This search looked for a crystal among 9 films with (10-10) faces that contain nitrogen whose ionisation energy was 4.94 eV to within 0.08 eV. Each candidate was calculated separately with PBE in VASP.

The following values of mean nearest-neighbour distance, one per candidate, came from earlier calculations.

```
candidate           crystal structure                     film  mean nearest-neighbour distance (Å)
Sc2AlN3(10-10)                  P-3m1                    5.4 Å                                 1.94
Sc2GaN3(10-10)                  P-3m1                    5.5 Å                                 1.97
ScInN2(10-10)                    R-3m                    3.8 Å                                 2.14
BN(10-10)                    wurtzite                    6.6 Å                                 1.42
AlGa5N6(10-10)                   P31m                    4.8 Å                                 1.88
ScAlN2(10-10)                    R-3m                    5.3 Å                                 1.91
Lu2Sc4Al3N9(10-10)                  –   8 Å, Lu at the surface                                 2.03
In2AsN(10-10)                       –    8 Å, N at the surface                                 2.37
ScGa3N4(10-10)                      –  11 Å, Sc at the surface                                 1.97
```

For films with (10-10) faces that contain nitrogen, earlier results indicated that ionisation energy mostly fell as mean nearest-neighbour distance rose, with a larger mean nearest-neighbour distance giving a lower ionisation energy. Candidates were chosen accordingly.

1. The search began with ScGa3N4(10-10), whose ionisation energy came out as 3.50 eV.
2. Being too low, the value called for a crystal with a smaller mean nearest-neighbour distance. BN(10-10), at 1.42 Å, was chosen and gave 5.74 eV.
3. Since the last result exceeded the target, AlGa5N6(10-10) was tried next, as its mean nearest-neighbour distance of 1.88 Å was larger. It gave 5.54 eV.
4. The result was above the target, so the next candidate had a larger mean nearest-neighbour distance. This was Sc2AlN3(10-10) (1.94 Å), which gave 4.93 eV.

This crystal was accepted as the one sought, which ended the search.